Searching crystals of three elements for a target minimum optical phonon frequency

Among 8 crystals of three elements, we look for one whose minimum optical phonon frequency equals 59 cm⁻¹ to within 3 cm⁻¹. The minimum optical phonon frequency is calculated with PET-OMat-S in UPET, one candidate after another.

The table below gives the bulk modulus of every candidate, taken from earlier calculations.

| candidate | bulk modulus (GPa) |
|---|---|
| Ga5In3N8 (P3m1) | 142.35 |
| CuPd2Sn (P3m1) | 104.02 |
| Y3Sc4N7 (C2/m) | 169.03 |
| Mg5Se4S (R3m) | 46.12 |
| Zn2SeS (R3m) | 61.43 |
| MnFe2Ni9 (P-3m1) | 178.66 |
| VFeAs2 (P-3m1) | 126.58 |
| LaMn4In8 (I4/mmm) | 164.91 |

Within crystals of three elements, earlier results show that a higher minimum optical phonon frequency is mostly found together with a higher bulk modulus, and we let this guide the choice.

The search opens with Y3Sc4N7, whose calculated minimum optical phonon frequency is 133 cm⁻¹.

Since the result is too high, CuPd2Sn comes next. Its bulk modulus of 104.02 GPa is lower. The calculation gives 65 cm⁻¹.

As the last result is too high, we pick Zn2SeS, whose bulk modulus of 61.43 GPa is lower, and find 61 cm⁻¹.

The result lies close enough to the target of 59 cm⁻¹, and this crystal is therefore the one sought.